Aim: find the number of layers at which As2Te3 (C2/m) has a band gap of 1.04 eV, within 0.02 eV. The runs use HSE06@PBE in GPAW. The geometries used here come from an earlier relaxation with PBE+D3(BJ). Only 1, 2, 3 and 4 layers are on offer as run settings.

A first calculation at 4 layers comes out at 0.73 eV. As the opening run used the end-most setting and the result was too low, the search can only go one way from here. 2 layers gave 0.97 eV.

Right direction, too short a step. Moving on to 1 layer gives 1.04 eV. That is near enough to 1.04 eV. Search finished after three runs.